### Matching a prescribed shear modulus within a set of crystals that contain potassium

Calculations with SevenNet-0+D3(BJ) in SevenNet are used, one candidate at a time, to find which of 11 crystals that contain potassium has a shear modulus of 10.25 GPa to within 2.00 GPa.

From earlier calculations, the mean nearest-neighbour distance is available for every candidate. These values appear in the table that follows.

| candidate | structure | mean nearest-neighbour distance (Å) |
|---|---|---|
| K2NiO2 | I4/mmm | 2.1126 |
| KNaNb2O6 | R3 | 2.0320 |
| K2BaMgP2O8 | P-3m1 | 1.8363 |
| KNa4LiSb2 | R-3m | 3.0284 |
| KNbO3 | R3m | 2.0925 |
| KBr | rock salt | 3.2755 |
| KTaO3 | Cmmm | 2.1461 |
| Rb2KNb3O9 | P3m1 | 2.0970 |
| RbKSn2O3 | R-3m | 2.3337 |
| KLaSn2O6 | Amm2 | 2.1932 |
| RbKMnF4 | I4mm | 2.2842 |

For crystals that contain potassium, earlier results indicate that a larger mean nearest-neighbour distance usually comes with a lower shear modulus. The search uses this as a guide. A first calculation for Rb2KNb3O9 yields 27.22 GPa. Next comes RbKSn2O3, chosen for its larger mean nearest-neighbour distance of 2.3337 Å because the last result was too high, and it yields 16.24 GPa. The result is too high, so the next candidate should have a larger mean nearest-neighbour distance: KNa4LiSb2, at 3.0284 Å, which gives 8.59 GPa. The tolerance is satisfied, which identifies this crystal as the one the search was looking for.